Searching crystals that contain niobium for a given formation energy

Our target is a formation energy of −0.967 eV/atom, within 0.100 eV/atom, among 11 crystals that contain niobium. The formation energy is calculated one crystal at a time with PBE in GPAW 26.7.0. For reference, these are the mean nearest-neighbour distances of the candidates from earlier calculations.

\begin{tabular}{lr}
\hline
candidate & mean nearest-neighbour distance (Å) \\
\hline
NbRu2 (cubic Laves) & 2.69 \\
Nb2SiC (Pmmn) & 2.25 \\
ZrNbSnS6 (P3m1) & 2.56 \\
Y2TaNbO8 (C2) & 1.96 \\
ZrNbO4 (P-4m2) & 2.05 \\
NbCrW3N5 (P3m1) & 2.16 \\
NbMo2 (CdI2 type) & 2.76 \\
NbVP2 (Imm2) & 2.45 \\
TaNb3O8 (C2/m) & 2.03 \\
NbRuPb2O6 (P4/mmm) & 2.14 \\
TaNbAg2O6 (R3) & 2.03 \\
\hline
\end{tabular}

Earlier results give a guide for crystals that contain niobium: when the mean nearest-neighbour distance is larger, the formation energy is mostly higher as well. The first candidate is NbRu2, and its formation energy comes out as −0.036 eV/atom. That is too high, so next we take a crystal with a smaller mean nearest-neighbour distance: NbVP2, whose mean nearest-neighbour distance is 2.45 Å. It gives −0.917 eV/atom. That matches −0.967 eV/atom within the tolerance, so this crystal is our answer.